At what biaxial strain in the (001) plane does Sc3AlInN5 (Imm2) arrive at a minimum direct gap of 0.99 eV, give or take 0.02 eV? The search below answers this with LDA calculations in CP2K 2026.2. The crystal structures used here had previously been brought to equilibrium with PBE. Because runs can only be performed at -1.5, -0.75, 0, +0.75 and +1.5 %, the question comes down to choosing among these settings.

Starting at 0 %, the calculation returns 1.07 eV.

Too high, then. With just one result there is no telling which way to turn, so the search tries -0.75 % next and obtains 0.99 eV.

The result sits close enough to the target to count as a hit, and the search finishes after two runs.